The question is: what strain along [001] under uniaxial stress brings the volume per atom of MgCu2SnS4 (I-4) to 20.259 Å³, to within 0.004 Å³? The calculations use PBEsol in VASP 6.6.1. The available settings are -0.75, 0, +0.75 and +1.5 %. Values between them cannot be run.

The first run, at 0 %, gives 20.230 Å³.

The next run uses +0.75 % and gives 20.257 Å³. This choice follows from two facts: the value so far is too low, and stretching a crystal usually gives it more volume.

This is within the tolerance, so the search ends.